### A target density of states near the Fermi level among crystals that contain tantalum

Question: which of 16 crystals that contain tantalum has a density of states near the Fermi level of 0.50 states/eV per atom, within 0.02 states/eV per atom? We calculate the density of states near the Fermi level with r2SCAN in VASP, one candidate at a time.

From earlier calculations, the mean nearest-neighbour distance of each candidate is already known:

| candidate | mean nearest-neighbour distance (Å) |
|---|---|
| Ta2Nb3C5 (C2/m) | 2.2131 |
| Ta3VC2 (P3m1) | 2.1448 |
| TiTaCoRu (P4mm) | 2.6451 |
| TaNb3As2P2 (C2) | 2.5571 |
| ZrHfTa2NbC5 (Imm2) | 2.2492 |
| ZrTa3C4 (Pm-3m) | 2.2600 |
| TaNbSi3C5 (P3m1) | 1.9484 |
| TiTa3C4 (Cmmm) | 2.2131 |
| TaCr2CN2 (Amm2) | 2.0855 |
| TaNb2CN2 (P-3m1) | 2.1874 |
| CsTaTe3 (P6_3/mmc) | 3.0411 |
| TiTa2NbGe4 (I-4m2) | 2.5976 |
| TiTaAl5Mo (P4/mmm) | 2.7646 |
| TiTa2NbC4 (I-4m2) | 2.2068 |
| Ta2NbN3 (P-6) | 2.0815 |
| TiTa7 (P2/m) | 2.8498 |

In earlier results for crystals that contain tantalum, mean nearest-neighbour distance and density of states near the Fermi level mostly rise together: a larger mean nearest-neighbour distance, a higher density of states near the Fermi level. That tells us where to look. The first run, for TiTa7, gives 1.39 states/eV per atom. The result is above the target, so we move to a smaller mean nearest-neighbour distance. TaNbSi3C5 has 1.9484 Å and gives 0.36 states/eV per atom. A linear estimate puts the required mean nearest-neighbour distance at about 2.0709 Å. Among the remaining crystals Ta2NbN3, at 2.0815 Å, is nearest. Its result is 0.09 states/eV per atom. Ta2NbN3 went the wrong way, against the rule of thumb. The mean nearest-neighbour distance does not decide everything. We continue. Since that is too low, we pick a crystal with a larger mean nearest-neighbour distance, namely TaNb3As2P2 at 2.5571 Å. It gives 0.14 states/eV per atom. Too low, so we go to a larger mean nearest-neighbour distance: TiTaAl5Mo (2.7646 Å), which gives 0.53 states/eV per atom. On a straight line through the last two points, the target needs a mean nearest-neighbour distance of roughly 2.7486 Å. Nearest among those left: TiTaCoRu, at 2.6451 Å. It gives 0.49 states/eV per atom. That settles it. This crystal is the one looked for.